# Finding the pressure that gives Al2GaInN4 (P-6m2) the band gap I want

The aim is to locate the pressure for which the band gap of Al2GaInN4 (P-6m2) comes to 1.95 eV within 0.01 eV, using r2SCAN in the unnamed code. Runs are only possible at 0, 2, 4, 6 and 8 GPa, so the answer has to come from one of those settings.

A first calculation at 0 GPa comes out at 1.83 eV. The first run used the setting at the very end of the range, and its result was too low, so the search continued with the settings on the only side left, beginning with 4 GPa. It gave 1.91 eV. From a straight line through the last two runs, the target should be met at around 6.0 GPa. The closest setting is 6 GPa, and it gives 1.95 eV. This is close enough to the target of 1.95 eV, and the search ends after three runs.